### A volume per atom to order: choosing from crystals of two elements

I had 11 crystals of two elements and wanted one with a volume per atom of 22.08 Å³, give or take 0.90 Å³. Using r2SCAN+D3(BJ) in GPAW 26.7.0, I calculated the volume per atom for one candidate after another. The mean atomic mass is already known for all candidates, as listed here:

```
candidate          mean atomic mass (u)
Cs2S (rutile)                        99
SnO2 (CdI2 type)                     50
CaB6 (Pm-3m)                         15
Ba2N (R-3m)                          96
GaSe (C2/m)                          74
GeP (R-3m)                           52
AlSb (rock salt)                     74
SnSe2 (P6_3mc)                       92
NbSe2 (P6_3/mmc)                     84
ZnTe (wurtzite)                      96
PtSe2 (CdI2 type)                   118
```

For crystals of two elements, earlier results show a clear tendency: a higher mean atomic mass mostly comes with a larger volume per atom. I let this guide the choice.

The search opens with GaSe, whose volume per atom turns out to be 25.03 Å³.

Since the value is too high, I chose GeP, with a mean atomic mass of 52 u, which is lower. The result is 21.74 Å³.

So this is the crystal the search was meant to find.